For AlN (P6_3/mmc), the thickness of a film with (11-20) faces is sought at which the electron affinity equals 2.43 eV to within 0.02 eV. The runs are done with RPBE in GPAW. The crystal structures were relaxed beforehand with PBEsol. The available settings are limited to 6.6, 9.9, 13.2 and 16.5 Å.

The first run, at 6.6 Å, gives 2.64 eV. The starting setting lay at the limit of the range, and its value exceeded the target. All remaining candidates lay on one side of it. 9.9 Å was tried next and gave 2.43 eV. This meets the target of 2.43 eV within the tolerance, and the search stops after two runs.